This search goes through 13 crystals that contain germanium one at a time, calculating the band gap on the k-point mesh with PBE+U in VASP 6.6.1, until one reaches 2.1 eV within 0.1 eV. Gaps under 0.1 eV are given as zero.

Below, for each candidate, is its mean atomic mass, which is known beforehand.

```
candidate    structure  mean atomic mass (u)
K2Fe2Ge2O7          Cm                 34.40
Eu4SiGeS8       Pmc2_1                 68.93
Eu2AlGe3          Pnma                 91.47
GdErIr2Ge4        Immm                124.93
LuCoGe2O7         Cmme                 44.65
Mg7FeGe4O16        P-1                 27.59
GdCo6Ge6          Cmcm                 72.82
Rb2Mn2Ge2O7      P-31m                 41.39
EuNi3Ge2        P6/mmm                 78.88
CsCrGeO4        Pna2_1                 45.93
GdIr9Ge2      I4_1/amd                169.37
SrCr2Ge2O8         P-3                 35.76
MgMnGe2O6         C2/c                 32.05
```

Earlier results for crystals that contain germanium show that those with a higher mean atomic mass mostly have a smaller band gap on the k-point mesh, which guides the choice here.

The calculation for Mg7FeGe4O16, the first candidate, gives 2.4 eV.

As the result is above the target, the next candidate should have a higher mean atomic mass. Rb2Mn2Ge2O7, at 41.39 u, comes out at 2.0 eV.

That is the one. Two runs in all.